AlB3N4 (P-6m2): setting the minimum direct gap by pressure

Calculations with PBE+D3(BJ), run in GPAW 26.7.0, are used to find the pressure at which AlB3N4 (P-6m2) has a minimum direct gap of 2.21 eV to within 0.01 eV. The choice of setting is confined to 0, 0.5, 1 and 1.5 GPa.

A first run at 0.5 GPa yields 2.34 eV.

As the value is too high and the direction is not yet known, the next run is at 1.5 GPa. It yields 2.21 eV. That is close enough to 2.21 eV, and the search finishes here.